# Sheets that contain chromium screened for a target ionisation energy

Using VASP with PBEsol, the ionisation energy was computed candidate by candidate to find which of 9 sheets that contain chromium comes to 6.164 eV within 0.060 eV.

Each candidate's band gap has been obtained in earlier calculations. The values are summarised in the following table.

| candidate | band gap (eV) |
|---|---|
| CrSiTe3 | 0.355 |
| CrBr3 | 1.544 |
| CrGaBr6 | 1.615 |
| CrAlBr6 | 1.773 |
| CrSBr | 0.432 |
| CrBr2Cl | 1.547 |
| CrSnTe3 | 0.151 |
| Cr2BrClO2 | 0.551 |
| VCrCl6 | 0.000 |

The choice of candidates was guided by earlier results for sheets that contain chromium, in which those with a larger band gap mostly show a higher ionisation energy.

To begin, CrSnTe3 is taken, giving an ionisation energy of 4.832 eV. Below target. Next is CrAlBr6, chosen for its larger band gap (1.773 eV), with the result 6.374 eV. From a straight line through the two most recent results, the target corresponds to a band gap of roughly 1.552 eV. The nearest remaining candidate, CrBr2Cl (1.547 eV), gives 6.175 eV. Hence this crystal is the one being looked for, and no further candidates need to be examined.